Finding the share of Na replaced by Li that gives NaCl (rock salt) a chosen band gap

Which share of Na replaced by Li gives NaCl (rock salt) a band gap of 5.625 eV within 0.060 eV? Runs with PBE in FLEUR MaX-R8.1 answer this. Prior structure relaxation: r2SCAN. The available settings are limited to 0, 25, 50, 75 and 100 %.

Run 1 at 75 %: 5.963 eV.

The value is too high, and the direction is not yet known. A second run at 25 % gives 5.389 eV.

The last two runs, joined by a straight line, put the target near 46 %. At 50 %, the closest setting available: 5.609 eV.

That matches 5.625 eV within tolerance, and the search stops here, after three runs.